The task is to find, among 16 crystals that contain selenium, one whose density is 9.31 g/cm³ within 0.20 g/cm³. The density comes from LDA calculations in SIESTA, run for one candidate at a time.

Here is the mean atomic mass for all candidates, which was known beforehand.

| candidate | mean atomic mass (u) |
|---|---|
| ZnSeO3 (Pnma) | 38 |
| KInSeO (Pmm2) | 62 |
| LiIn2BiSe2 (I-4m2) | 101 |
| MoSeO6 (P4/mmm) | 34 |
| GeSnSe2 (P4/mmm) | 87 |
| Ga2TeSe (P4/mmm) | 87 |
| In2TeSe (P4/mmm) | 109 |
| GeSb2Se4 (R-3m) | 90 |
| PtWSe4 (Pmn2_1) | 116 |
| GaGe2BiSe5 (P3m1) | 91 |
| Ge2BiSb3Se8 (C222) | 97 |
| ZrSnSe2S2 (P3m1) | 72 |
| SbAsTeSe2 (P2/m) | 96 |
| MoSnSe2S2 (Cm) | 73 |
| Mg4GeSnSe4O4 (Cm) | 48 |
| TaSe2 (CdI2 type) | 113 |

Earlier results for crystals that contain selenium show that those with a higher mean atomic mass mostly have a higher density. That guides the choice of the next candidate.

I started with ZnSeO3 and got a density of 5.97 g/cm³. The result is below the target, so I moved to a crystal with a higher mean atomic mass, namely SbAsTeSe2 at 96 u. It gives 6.16 g/cm³. That is too low, so the next pick has a higher mean atomic mass: PtWSe4, with 116 u. It gives 9.49 g/cm³. That matches the target within the tolerance, so the search stops with this crystal.